## Which of the crystals that contain lanthanum reaches a target Young's modulus

We search 9 crystals that contain lanthanum for one with a Young's modulus of 51.83 GPa within 2.00 GPa, calculating the Young's modulus with optB88-vdW in CP2K for one candidate at a time.

For each candidate, the formation energy is known from earlier calculations and appears in the table below.

| candidate | formation energy (eV/atom) |
|---|---|
| CsLaTe2 (R-3m) | −1.5881 |
| La2WS6 (R-3) | −1.5787 |
| La2I3Cl3 (Amm2) | −2.3183 |
| LaTlTe2 (R-3m) | −1.1877 |
| LaSc3As4 (Pm-3m) | −1.3696 |
| La2CdS4 (spinel) | −1.8499 |
| La2AlSi (Amm2) | −0.5938 |
| KLaTe2 (R-3m) | −1.5773 |
| LaTlS2 (R-3m) | −1.7294 |

In earlier results for crystals that contain lanthanum, the Young's modulus is mostly higher where the formation energy is higher. This guides which candidate we examine next. Starting with CsLaTe2, we find a Young's modulus of 39.23 GPa. Being below the target, this points to a crystal with a higher formation energy, and LaTlTe2, at −1.1877 eV/atom, yields 43.84 GPa. The value falls short of the target, and we choose La2AlSi, whose formation energy is higher at −0.5938 eV/atom. It gives 87.15 GPa. Search terminated without result. From the results so far and the search rule, the sought crystal should have a formation energy between −1.1877 eV/atom and −0.5938 eV/atom. None of the untried candidates falls in this interval. Closest value obtained: 43.84 GPa, for LaTlTe2.